At which share of Zr replaced by Hf does the volume per atom of ZrPb2 (P2_1/m) reach 24.491 Å³, to within 0.009 Å³? Calculations with PBEsol in GPAW can answer that. The search is confined to 0, 25, 50, 75 and 100 %, as these are the only settings at which runs can be made.

To begin with, a calculation at 50 % yields 24.387 Å³. Since the result falls short and one run cannot tell the direction, another run at 0 % is made. The result is 24.486 Å³. That meets the target within the tolerance, so no further runs are needed.